The task: find the share of Sc replaced by Al that gives YSc5N6 (C2/m) a band gap of 1.905 eV, within 0.090 eV. We use LDA in SIESTA. A relaxation with PBE precedes these calculations and supplies the structures. The available runs use 0, 20, 60, 80 and 100 %, and nothing lies in between.

Starting at 60 %, we find 0.904 eV. The result lies below the target, and one run leaves the direction open. We therefore calculate at 100 % and find 1.852 eV. The result falls within the tolerance, which completes the search.